Selecting from crystals of space group F-43m by band gap

We search 9 crystals of space group F-43m for a band gap of 1.2 eV within 0.2 eV, calculating each candidate separately with r2SCAN+D3(BJ)-ATM in the unnamed plane-wave code. From earlier calculations, the mean nearest-neighbour distance of every candidate is known:

| candidate | mean nearest-neighbour distance (Å) |
|---|---|
| MgZnAl4O8 | 1.91 |
| HfGeO4 | 1.76 |
| BaCaScTaO6 | 2.17 |
| HfSnO4 | 1.92 |
| TiSiO4 | 1.65 |
| Ga8SbP7 | 2.37 |
| Mg4SiSnO8 | 1.86 |
| Ag8SO3 | 2.09 |
| BaNaTiBiO6 | 2.15 |

In earlier results, crystals of space group F-43m whose mean nearest-neighbour distance is larger mostly show a band gap that is smaller. The choice of candidates relies on this.

1. For MgZnAl4O8, the first candidate, the calculation yields 5.3 eV.
2. Since the value is too high, we move to a larger mean nearest-neighbour distance and calculate Ga8SbP7 (2.37 Å), which yields 1.2 eV.

With this result inside the tolerance, the search is complete.